Calculations with LAK in VASP, done one candidate at a time, were used to find which of 13 crystals of space group P3m1 has a minimum direct gap of 3.55 eV, within 0.10 eV. Structures were not relaxed at this level but taken from an r2SCAN relaxation.

Candidates with their known mean atomic mass:

```
candidate  mean atomic mass (u)
Al5InN6                   27.81
ZnCdO2                    52.45
Al5InAs6                  58.27
TiAlCN                    25.22
Ga2InBN4                  40.14
AlGaBN3                   24.92
AlGaIn2N4                 47.80
Si3Ge5                    55.93
MgCd2O3                   49.52
Al5InSb6                  81.69
Sc2AlGaN4                 30.33
AlIn2Sb3                 103.65
Al5InP6                   36.30
```

In crystals of space group P3m1, the mean atomic mass and minimum direct gap have mostly moved in opposite directions in earlier results: a higher mean atomic mass, a smaller minimum direct gap. That is used to pick the next candidate. I started with AlGaBN3. Result: 4.15 eV. Too high. Moving to a higher mean atomic mass, I ran Al5InP6 (mean atomic mass 36.30 u) and got 2.52 eV. A linear estimate through the last two runs gives about 29.11 u in mean atomic mass. The closest candidate not yet run is Sc2AlGaN4, at 30.33 u. It gives 3.57 eV. This crystal meets the target within the tolerance. Total: three runs.